The aim is to find the share of In replaced by Ga at which InN (wurtzite) has a volume per atom of 14.534 Å³, to within 0.200 Å³. Each run uses PET-OMAD-S in UPET 0.3.1. Runs can be performed at 0, 25, 50, 75 and 100 % and at no other settings.

Run one is made at 50 % and gives 13.362 Å³. Since the value is too low and one run cannot indicate the direction, 25 % is tried next and gives 14.437 Å³. This meets the tolerance. The search is complete.